This section searches 8 crystals of space group P3m1 for an elastic constant C12 of 71.1 GPa within 0.5 GPa. Each candidate is calculated in turn with PBEsol in VASP 6.6.1.

The following table shows the volume per atom of each candidate, taken from earlier calculations.

```
candidate  volume per atom (Å³)
MgZnAsI                  29.373
ZnCd2TeS2                25.777
GaIn2P3                  23.608
AlGeP                    21.301
AlGaBiSb                 30.302
Cu2BrCl                  20.169
Zn3CdSe4                 23.832
InBSbN                   17.152
```

Earlier results for crystals of space group P3m1 show that those with a larger volume per atom mostly have a lower elastic constant C12. This guides the choice of candidates. Our first calculation, for AlGaBiSb, gives an elastic constant C12 of 33.1 GPa. The value falls short of the target, so we move to InBSbN, whose volume per atom of 17.152 Å³ is smaller. It gives 71.3 GPa. With this value within the tolerance, the search has found its crystal after two runs.